Finding the biaxial strain in the (11-20) plane at which YAl5N6 (P3m1) reaches a target band gap

Find the biaxial strain in the (11-20) plane at which YAl5N6 (P3m1) has a band gap of 2.42 eV, within 0.01 eV. The runs use LDA in SIESTA 5.4.2. All crystal structures had first been relaxed with PBE. The search is restricted to 0, +1.5, +3 and +4.5 %, since no other settings can be run.

We begin at 0 % and obtain 2.53 eV. Too high already at the end setting: this leaves only the settings on one side. Trying +3 % next gives 2.49 eV.

Not far enough yet. The next run, further along at +4.5 %, gives 2.43 eV. Close enough to 2.42 eV, within the tolerance. Done.